# Finding the pressure that gives Si4Ge4PbC (R3m) a chosen volume per atom

Task: find the pressure that gives Si4Ge4PbC (R3m) a volume per atom of 19.97 Å³, within 0.10 Å³. The answer comes from GFN1-xTB calculations done in tblite 0.8.0. The search is limited to the settings 0, 2, 4 and 6 GPa, since runs are possible there and nowhere else.

At 0 GPa, the first value is 21.68 Å³. So far the result is too high. It is known that pressure lowers the volume per atom. This points to 4 GPa as the next setting, which gives 20.01 Å³. This is within the tolerance, and the search ends after two runs.